Which of 13 crystals that contain cadmium has a band gap of 1.2 eV, within 0.1 eV? The band gap is calculated with RPBE in GPAW, one candidate at a time. The crystal structures come from an earlier relaxation with PBEsol.

The candidates and their known mean atomic mass are as follows:

| candidate | structure | mean atomic mass (u) |
|---|---|---|
| HgCdTe2 | P-4m2 | 142 |
| Cd2SiGeO6 | R3 | 42 |
| Zn2Cd2SeS3 | Cm | 66 |
| Cd2Hg2SeS3 | Cm | 100 |
| MgCd2O3 | P3m1 | 50 |
| CdAgAsO4 | Cmcm | 51 |
| Zn2CdHgTe2Se2 | Pmm2 | 107 |
| CdSe | rock salt | 96 |
| ZnCdSeS | Pmc2_1 | 72 |
| ZnCdSiGeO6 | R3 | 37 |
| CdSe | wurtzite | 96 |
| Zn2CdHgTe2Se2 | Pm | 107 |
| CdPb2SeS2 | P-3m1 | 112 |

The choice is guided by earlier results for crystals that contain cadmium: where the mean atomic mass is higher, values of band gap are mostly lower. The search starts with Cd2SiGeO6: 2.2 eV. The value is too high, so CdSe (rock salt) is tried next for its higher mean atomic mass of 96 u. It gives 0.0 eV. A straight line through the last two results puts the target at a mean atomic mass of about 67 u. Of the crystals left, Zn2Cd2SeS3 comes nearest (66 u), and it gives 1.5 eV. By a straight line through the last two points, the target lies at a mean atomic mass near 72 u. The closest candidate left, ZnCdSeS at 72 u, yields 1.2 eV. This is the crystal that was looked for, and the search ends.